## Screening crystals of four elements for a prescribed mean nearest-neighbour distance

Which of the 12 crystals of four elements has a mean nearest-neighbour distance of 2.225 Å? A result within 0.040 Å is accepted, and the mean nearest-neighbour distance is obtained for each candidate separately from MACE-MPA-0 calculations in MACE. The following table gives the known mean atomic mass of every candidate.

\begin{tabular}{lrr}
\hline
candidate & structure & mean atomic mass (u) \\
\hline
ZrHf2SiO8 & P-42m & 50 \\
VCoNiSi3 & R3m & 42 \\
RbGaSiO4 & P6\_3 & 35 \\
MgHfCu2O4 & P-3m1 & 49 \\
ZnCd2HgS4 & Pm & 77 \\
CdGeTeSe & R3m & 98 \\
CdPbTeSe & P3m1 & 132 \\
Ga5SbAs2N2 & P1 & 65 \\
Ba2ZrRuO6 & P4/mmm & 56 \\
Al2GaIn4As7 & R3m & 79 \\
Al3Ga2AsN6 & Cm & 32 \\
BaSrAu4O8 & I-4 & 81 \\
\hline
\end{tabular}

Earlier results for crystals of four elements show a tendency for a higher mean atomic mass to go with a larger mean nearest-neighbour distance, and this tendency guides the search.

ZnCd2HgS4 is calculated first. The result is 2.468 Å. This is too high, so a crystal with a lower mean atomic mass is taken next: Ba2ZrRuO6, whose mean atomic mass is 56 u. It gives 2.223 Å. This crystal is therefore the one sought, and the search is ended.